Aim of this series: the thickness of a film with (110) faces giving CdS (zinc blende) an electron affinity of 4.167 eV within 0.030 eV, found from runs with PBE in VASP 6.6.1. Settings available for the runs: 4.2, 6.3, 8.4 and 10.5 Å. Nothing in between could be run.

The first run, at 4.2 Å, gave 3.915 eV.

The first run had used a setting at one end of the range, and its result was too low. Only settings on one side were left, so 6.3 Å came next. It gave 4.155 eV.

The search ended here, since the result was inside the tolerance. Total: two runs.